## Screening of crystals of space group I4mm by maximum zone-centre phonon frequency without LO shift

Task: among 9 crystals of space group I4mm, find one with a maximum zone-centre phonon frequency without LO shift of 689.63 cm⁻¹ ± 20.00 cm⁻¹. Candidates are calculated one by one with SevenNet-l3i5 in SevenNet.

For reference, the mean nearest-neighbour distance of each candidate, known from previous calculations, is tabulated here.

```
candidate,mean nearest-neighbour distance (Å)
Ba3NbAlO7,2.161
WSiGe,2.662
Al4CoNiRh2,2.530
SnPbSO2,2.345
Zr2HfCN2,2.279
TaNbMoC3,2.195
WSiO5,1.737
Mg2ZrTiO6,1.932
BaFe2AsP,2.463
```

The selection was guided by earlier results for crystals of space group I4mm, according to which those with a larger mean nearest-neighbour distance mostly have a lower maximum zone-centre phonon frequency without LO shift. The search begins with Mg2ZrTiO6, which gives 814.08 cm⁻¹. Since the result is too high, Ba3NbAlO7 follows, its mean nearest-neighbour distance being larger at 2.161 Å. It gives 698.22 cm⁻¹. With this result the search ends, since this crystal is the one being looked for.